The aim here is to find the share of Si replaced by Ge at which SiO2 (P6_3/mmc) has a formation energy of −2.4584 eV/atom to within 0.0700 eV/atom. We address this with PBE in Quantum ESPRESSO. Runs are available at 0, 25, 50, 75 and 100 % and at no other settings.

A first run at 0 % returns −2.7873 eV/atom.

Because the first run was already at a limit of the range and came out too low, the remaining choices all fall on one side. 25 % was next in line and produced −2.4467 eV/atom.

This is within the tolerance of the target value, so the search ends here after two runs.